### Film height of SnSb2Te4 (single layer) as a function of biaxial strain in its plane

At what biaxial strain in its plane does the film height of SnSb2Te4 (single layer) reach 10.91 Å, within 0.02 Å? Calculations with PBEsol in VASP 6.6.1 are used to answer this. The available settings are limited to -1, 0, +1 and +2 %.

We start at +2 %, which gives 10.79 Å. Settings on only one side remain after the first run, at an extreme setting, returned a value that is too low. Running +1 % next gives 10.91 Å. The target value 10.91 Å is reached within the tolerance, which ends the search.